This entry tracks a search for the share of Te replaced by S that brings the density of GeTe (R3m) to 5.9 g/cm³, within 0.1 g/cm³, using PBE calculations in GPAW. Bear in mind that we can only look at 0, 25, 50, 75 and 100 %, since those are the settings for which runs can be done here.

The search begins at 25 %, which gives 5.5 g/cm³.

The result lies below the target. To learn which way to move, a second run was made at 0 %, and it gives 6.0 g/cm³.

This is within the tolerance of the target, so the search stops here after two runs.

By interpolation between the runs, the value would equal 5.9 g/cm³ at roughly 5.0 %.